Searching crystals of space group Immm for a chosen density

Which of 12 crystals of space group Immm has a density of 7.338 g/cm³, within 0.300 g/cm³? We calculate the density for one candidate at a time, with PET-OMat-S in UPET.

Each candidate's mean atomic mass is known in advance. It is listed below.

\begin{tabular}{lr}
\hline
candidate & mean atomic mass (u) \\
\hline
TiVGe2 & 61 \\
CoPd2Si6 & 49 \\
TiNb2N3 & 46 \\
AgAu2 & 167 \\
CoW2B2 & 90 \\
FeCoNi5Pt & 75 \\
CoNi2Sn6 & 99 \\
ZrTaGe2 & 104 \\
Fe2Ni3 & 58 \\
Mn3Fe6Si2Ge & 52 \\
HfNb2C3 & 67 \\
Ni2Cu3 & 62 \\
\hline
\end{tabular}

The mean atomic mass helps us here. In earlier results for crystals of space group Immm, crystals with a higher mean atomic mass mostly also had a higher density.

First we calculate Ni2Cu3. Its density is 9.058 g/cm³. This lies above the target. So we move to a lower mean atomic mass. TiNb2N3 has 46 u and gives 7.220 g/cm³. It is within the tolerance, so the search ends with this crystal.